Using GPAW with r2SCAN+D3(BJ), we search for the pressure at which the minimum direct gap of Be4I5Br3 (P1) equals 4.564 eV to within 0.030 eV. For this question, results are available only for 0, 0.5, 1 and 1.5 GPa.

At 0.5 GPa, the first calculation yields 4.772 eV. That lies above the target. To see which direction helps, we add a run at 1 GPa, and obtain 4.618 eV.

Since the last step went the right way without going far enough, we take 1.5 GPa, further along. It yields 4.488 eV. Between 1 GPa and 1.5 GPa there is no further setting to try, and the target of 4.564 eV sits between their results without either one being close enough. We therefore report 1 GPa, whose result of 4.618 eV is the closer one. If the value changed linearly between the two, the target would be reached at about 1.21 GPa.